# AlBN2 (Cm): setting the minimum optical phonon frequency by biaxial strain in the (001) plane

The task is to find the biaxial strain in the (001) plane at which the minimum optical phonon frequency of AlBN2 (Cm) reaches 129.2 cm⁻¹, within 1.0 cm⁻¹. We answer this with PBE calculations in VASP. Runs can only be done at the following settings: -1, -0.5, 0, +0.5 and +1 %.

We start at 0 % and get 123.6 cm⁻¹. Since the value is too low and one run gives no direction, we try +1 % next, which gives 111.9 cm⁻¹.

From the last two runs, a linear estimate puts the target at roughly -0.48 %. We run at -0.5 %, as close as we can get, and obtain 129.2 cm⁻¹. This value is close enough to the target, and we stop after three runs.